At what pressure does the density of Ge2PbC (P3m1) come to 8.33 g/cm³, give or take 0.01 g/cm³? This search answers the question with LDA calculations run in GPAW 26.7.0. Runs are available at 0, 0.5, 1, 1.5 and 2 GPa and at no other settings.

Starting at 0 GPa, we get a result of 8.15 g/cm³.
The value obtained so far is too low. Since pressure raises the density, the next run uses 1 GPa, which gives 8.25 g/cm³.
Fitting a straight line through the last two runs, we expect the target near 1.80 GPa. The closest setting available is 2 GPa, and there the result is 8.34 g/cm³.
This is within the tolerance, so the search is complete.